### A search for a wanted minimum direct gap among crystals of space group C2/c

The question is which of 11 crystals of space group C2/c has a minimum direct gap of 4.129 eV, within 0.100 eV. The minimum direct gap is calculated for one candidate at a time, with PBE in GPAW. The table below gives the volume per atom for each candidate. These values come from earlier calculations.

| candidate | volume per atom (Å³) |
|---|---|
| Si5C3 | 12.95 |
| SrC2 | 19.49 |
| Si2SnO6 | 12.63 |
| InAuO3 | 14.33 |
| YTaO4 | 12.49 |
| SnO2 | 16.79 |
| NaLiC2 | 14.98 |
| Cu2Te | 24.94 |
| NaLiSi2 | 26.00 |
| NaLiGe2 | 26.89 |
| Zn2As3I | 24.28 |

We use a rule from earlier results for crystals of space group C2/c. In these crystals, the minimum direct gap mostly falls as the volume per atom rises. So a larger volume per atom points to a smaller minimum direct gap.

1. The search begins with Si2SnO6, which gives 3.098 eV.
2. Since the result is too low, the next candidate has a smaller volume per atom. It is YTaO4, whose volume per atom is 12.49 Å³. The calculation gives 4.193 eV.

The result lies within the tolerance. So this is the crystal sought.